The goal is the pressure at which ScAl2BiO6 (I-42m) has a density of 6.790 g/cm³, to within 0.010 g/cm³. Each run uses PBEsol in GPAW 26.7.0. The available settings are 0, 2, 4 and 8 GPa. No others can be computed.

A first calculation at 8 GPa gives 6.908 g/cm³. The value so far is too high. Since pressure raises the density, the next setting is 4 GPa. It gives 6.789 g/cm³. This meets the target, 6.790 g/cm³, within the tolerance. The search took two runs.